The search covers 10 crystals that contain tin, with the goal of a band gap of 0.750 eV to within 0.070 eV. Candidates are calculated one by one with G0W0@PBE as implemented in VASP. Structural relaxation was done separately, with PBE+D3(BJ), before the properties were calculated. For all candidates, the mean atomic mass is available in advance, as shown below.

<table>
<tr><th>candidate</th><th>structure</th><th>mean atomic mass (u)</th></tr>
<tr><td>SnO2</td><td>CdI2 type</td><td>50.24</td></tr>
<tr><td>SiSnS4</td><td>P-4m2</td><td>45.84</td></tr>
<tr><td>PtSnSe2S2</td><td>P2/m</td><td>89.31</td></tr>
<tr><td>Sn2SeS3</td><td>Cm</td><td>68.76</td></tr>
<tr><td>Sn3SeS5</td><td>P3m1</td><td>66.16</td></tr>
<tr><td>PtSnSe2S2</td><td>Pm</td><td>89.31</td></tr>
<tr><td>SnS2</td><td>Fd-3m</td><td>60.94</td></tr>
<tr><td>SnS2</td><td>I-42d</td><td>60.94</td></tr>
<tr><td>SnO</td><td>Pmn2_1</td><td>67.35</td></tr>
<tr><td>ZnSnO2</td><td>P4mm</td><td>54.02</td></tr>
</table>

Earlier results for crystals that contain tin show that those with a higher mean atomic mass mostly have a smaller band gap. This guides the choice of candidates.

The search begins with Sn3SeS5, and the calculation gives 1.458 eV. This is too high, so the next candidate should have a higher mean atomic mass: PtSnSe2S2 (P2/m), with 89.31 u. It gives 0.766 eV. Since this result is within the tolerance of the target value, the search among the candidates is complete.